Among 15 crystals of space group P2/m that contain tin, one with a volume per atom of 25.49 Å³ is sought. The tolerance is 0.70 Å³. Calculations use SevenNet-l3i5 in SevenNet and cover one candidate per run.

The following table gives each candidate with its mean atomic mass, known beforehand.

```
candidate	mean atomic mass (u)
HfSn3O8	55.2
GaInSnO5	47.9
Ge5Sn	80.3
SiSn3O8	42.7
Si2GeSnO8	31.3
Pd5PtSn8	119.8
Sn6Se5S	94.9
Cd4SiSnO8	51.7
GeSnTe2	111.6
LiSn	62.8
Si3Sn	50.7
SiGeSn2O8	38.8
AlGaSnO5	36.9
MgSnPb4S6	97.0
Zr2GeSnO8	41.8
```

Guide for the search: earlier results for crystals of space group P2/m that contain tin. In these, the volume per atom is mostly larger where the mean atomic mass is higher. The first candidate is LiSn. Its volume per atom comes out as 20.85 Å³. The result falls short. The search moves to a higher mean atomic mass. The candidate is Sn6Se5S, at 94.9 u. The result is 27.31 Å³. The target should lie near a mean atomic mass of 85.9 u, by a straight line through the last two results. Ge5Sn has 80.3 u, the nearest value left. The calculation gives 25.53 Å³. The calculation for Ge5Sn gives 25.53 Å³. The target is met after three runs.